Among 8 crystals of space group I4/mmm that contain silver, we look for one with a formation energy of -0.021 eV/atom, within 0.004 eV/atom. The formation energy is calculated with SevenNet-0 using SevenNet 0.13.0, for one candidate after another. For each candidate, the mean nearest-neighbour distance is known from earlier calculations:

| candidate | mean nearest-neighbour distance (Å) |
|---|---|
| RbAgO | 2.3519 |
| Cd4Ag5 | 2.9316 |
| In3Ag | 3.2480 |
| Ti2Ag | 2.8420 |
| Zr2Ag | 3.0490 |
| Hf2Ag | 3.0287 |
| In2Ag | 3.0499 |
| AgTe2Se | 2.8817 |

Among crystals of space group I4/mmm that contain silver, earlier results show a general pattern: where the mean nearest-neighbour distance is larger, the formation energy is mostly higher as well. This helps guide the search.

For the first candidate, Cd4Ag5, the formation energy is -0.059 eV/atom.

Below the target: a larger mean nearest-neighbour distance is needed, and Hf2Ag, at 3.0287 Å, gives -0.133 eV/atom.

The rule of thumb does not hold for Hf2Ag, whose result lies further from the target. Clearly more than the mean nearest-neighbour distance counts here, and we continue. As the value falls short of the target, a crystal with a larger mean nearest-neighbour distance is chosen next. This is In2Ag, at 3.0499 Å, and the result is -0.023 eV/atom.

That is close enough to -0.021 eV/atom, and the search ends with this crystal.